We used UPET with PET-OMAD-S to work out which share of S replaced by Te gave Zn6SeS5 (P-4m2) a Young's modulus of 69.99 GPa, allowing 0.50 GPa either way. Only the settings 40, 60, 80 and 100 % are admissible for the calculations.

To begin with we ran at 80 %, and the result was 67.43 GPa.

The value was below the target, but a single point did not show the direction, so we tried 60 % next and got 70.09 GPa. That was within the tolerance, so we stopped there.